Reaching a target mean nearest-neighbour distance in HfSiC2 (P6_3mc) by varying the biaxial strain in the (0001) plane

Goal: a mean nearest-neighbour distance of 1.9391 Å for HfSiC2 (P6_3mc), within 0.0004 Å, by choosing the biaxial strain in the (0001) plane. Method: PBEsol, run in VASP. Runs are available only at -2.25, -1.5, -0.75 and 0 %.

The search starts at 0 %, which gives 1.9449 Å.
At this point the value is too high. A known fact helps here: stretching a crystal usually moves its atoms apart. It points the search toward −0.75 %. The value for −0.75 % is 1.9422 Å.
The last two runs define a straight line. That line hits the target at roughly −1.61 %. The run at −1.5 %, the nearest setting, gives 1.9394 Å.
This meets the target within the tolerance. The search took three runs.